Locating a target longitudinal speed of sound within crystals of space group Pmmm

PET-OMat-S calculations in UPET 0.3.1 are used to identify, among 8 crystals of space group Pmmm, a crystal whose longitudinal speed of sound equals 6.245 km/s within 0.090 km/s. One candidate is calculated at a time. The mean nearest-neighbour distance of each candidate, as known from earlier calculations, is listed in the following table.

| candidate | mean nearest-neighbour distance (Å) |
|---|---|
| Ta2Al3Ru3 | 2.67 |
| ScCoH2 | 1.75 |
| MnFePdPt | 2.69 |
| Rb3NaH4 | 2.79 |
| TiVSi2 | 2.55 |
| MnCoPdPt | 2.68 |
| Mg2Co3Ni3C2 | 2.04 |
| NiRhRu2 | 2.56 |

The choice of candidates is guided by earlier results for crystals of space group Pmmm, in which those with a larger mean nearest-neighbour distance mostly show a lower longitudinal speed of sound.

1. For TiVSi2, chosen as the starting candidate, the longitudinal speed of sound is found to be 6.997 km/s.
2. As the result is too high, MnFePdPt is calculated next, its mean nearest-neighbour distance of 2.69 Å being larger. It yields 4.400 km/s.
3. Linear estimation based on the last two results indicates a mean nearest-neighbour distance of roughly 2.59 Å. The candidate nearest to this, NiRhRu2 at 2.56 Å, results in 6.194 km/s.

With this value, the target of 6.245 km/s is reached, and this crystal was taken as the answer after three runs.